Searching among crystals that contain aluminium for a given longitudinal speed of sound

We look among 12 crystals that contain aluminium for one with a longitudinal speed of sound of 6.687 km/s, within 0.090 km/s. The candidates are calculated one after the other with PET-OMat-S, using UPET.

As a guide, the table below shows the mean atomic mass of each candidate, known beforehand.

```
candidate            mean atomic mass (u)
Al6Sb3As2P (Pmm2)                    59.0
Li2MnAlO4 (Pmn2_1)                   20.0
Al4Ga4As3P5 (Cm)                     47.9
ZrHfAl4C5 (R3m)                      39.8
AlCuAg (P3m1)                        66.1
Al3Rh2Ru (P4/mmm)                    64.6
Al6Ni2Ru (P-3m1)                     42.3
AlGa3P2N2 (Cmm2)                     40.8
Nb4AlN5 (C2/m)                       46.9
Al2NiCu (P-6m2)                      44.1
Al6CoNi4Pt (P4/mmm)                  54.2
AlRhRuMo (P4mm)                      81.7
```

Within crystals that contain aluminium, earlier calculations suggest that a higher mean atomic mass usually comes with a lower longitudinal speed of sound. That tendency guides which candidate is tried next.

We start with Al2NiCu. Its longitudinal speed of sound is 6.160 km/s. Since the value falls short of the target, the next candidate should have a lower mean atomic mass. This is AlGa3P2N2, at 40.8 u, which yields 6.703 km/s. This crystal is therefore the one we were looking for, and no further candidates need checking.